Which biaxial strain in the (11-20) plane gives InP (wurtzite) a band gap of 0.74 eV, within 0.01 eV? We find out by calculation with PBEsol in GPAW 26.7.0. Runs are available only at -3, -2, -1 and 0 %.

At 0 %, the first run yields 0.66 eV. The first run used an extreme setting. Its value is too low. Only settings on one side remain. The next run uses -1 %. It gives 0.71 eV.

Fitting a straight line to the last two runs gives about -1.6 %. So the next run is at -2 %. It gives 0.74 eV. That result is close enough to the target of 0.74 eV. The search stops here.

All runs so far are collected below in the order in which they were carried out.

| strain (%) | band gap (eV) |
|---|---|
| 0 | 0.66 |
| -1 | 0.71 |
| -2 | 0.74 |